This section determines the biaxial strain in the (10-10) plane for which Ga3AlN4 (P3m1) has a band gap of 2.20 eV, with a tolerance of 0.01 eV. The calculations were done with the unnamed plane-wave code at the PBEsol level. Only the settings -0.5, 0, +0.5 and +1 % can be run.

The first run, at 0 %, gives 2.28 eV. Too high. With a single point the direction is undetermined, so +0.5 % is tried next and gives 2.20 eV. This is within the tolerance, and the search ends.